**Screening of crystals of space group F-43m that contain sulfur by mean nearest-neighbour distance**

Which of 16 crystals of space group F-43m that contain sulfur has a mean nearest-neighbour distance of 2.303 Å, within 0.020 Å? The mean nearest-neighbour distance is calculated with PBEsol in VASP 6.6.1 for one candidate at a time. For all candidates, the mean atomic mass is already available, as listed below.

```json
[
  {"candidate": "FeCu6GeS8", "mean atomic mass (u)": 48},
  {"candidate": "ScBSF4", "mean atomic mass (u)": 23},
  {"candidate": "AlMo4S8", "mean atomic mass (u)": 51},
  {"candidate": "Cd8Te6SeS", "mean atomic mass (u)": 111},
  {"candidate": "Al4FeHgS8", "mean atomic mass (u)": 44},
  {"candidate": "In5AgS8", "mean atomic mass (u)": 67},
  {"candidate": "PtTeS", "mean atomic mass (u)": 118},
  {"candidate": "Cr4AlS8", "mean atomic mass (u)": 38},
  {"candidate": "CdHgS2", "mean atomic mass (u)": 94},
  {"candidate": "InBSCl4", "mean atomic mass (u)": 43},
  {"candidate": "Mn4FeCuS8", "mean atomic mass (u)": 43},
  {"candidate": "Cr4AlCuS8", "mean atomic mass (u)": 40},
  {"candidate": "LiLu4GaS8", "mean atomic mass (u)": 74},
  {"candidate": "NaIn5S8", "mean atomic mass (u)": 61},
  {"candidate": "CsRbSCl6", "mean atomic mass (u)": 51},
  {"candidate": "LiLu4AlS8", "mean atomic mass (u)": 71}
]
```

For crystals of space group F-43m that contain sulfur, earlier results indicate that the mean atomic mass and the mean nearest-neighbour distance mostly rise together: a higher mean atomic mass tends to accompany a larger mean nearest-neighbour distance. The choice of candidates follows this. The search starts with CsRbSCl6, whose mean nearest-neighbour distance comes out as 2.589 Å. The result lies above the target. The search therefore moves to ScBSF4, whose mean atomic mass is lower at 23 u, and obtains 1.813 Å. The last two results, joined by a straight line, point to a mean atomic mass of about 41 u. Cr4AlCuS8, with 40 u, is the closest remaining candidate and gives 2.290 Å. The crystal therefore meets the requirement, and no further candidate is examined.